Which of 14 crystals of space group P3m1 has a mean nearest-neighbour distance of 2.401 Å within 0.040 Å? To answer this, candidates were calculated one after another using RPBE as implemented in GPAW 26.7.0. The candidates and their known mean atomic mass are as follows.

| candidate | mean atomic mass (u) |
|---|---|
| MgSnTeSe | 87 |
| AuPd3SnBi | 141 |
| Zn3TeSeS | 72 |
| ScAlN2 | 25 |
| Cd2TeO | 92 |
| HfSiC2 | 58 |
| GaInSb2 | 107 |
| Ga2BSbP2 | 56 |
| GaAlN2 | 31 |
| SiGe3 | 61 |
| Al3As2P | 44 |
| MgSiN2 | 20 |
| SiPb3 | 162 |
| Si5Ge | 36 |

The choice of the next candidate draws on earlier results for crystals of space group P3m1, in which a higher mean atomic mass was mostly accompanied by a larger mean nearest-neighbour distance. Starting with MgSnTeSe, the calculated mean nearest-neighbour distance is 2.770 Å. This is too high, so a crystal with a lower mean atomic mass was chosen next: Al3As2P, with a mean atomic mass of 44 u. It gives 2.450 Å. A straight line through the last two results puts the target at a mean atomic mass of about 37 u. Of the remaining candidates, Si5Ge comes closest (36 u), and it gives 2.392 Å. This crystal is therefore the one sought, and the search ends here.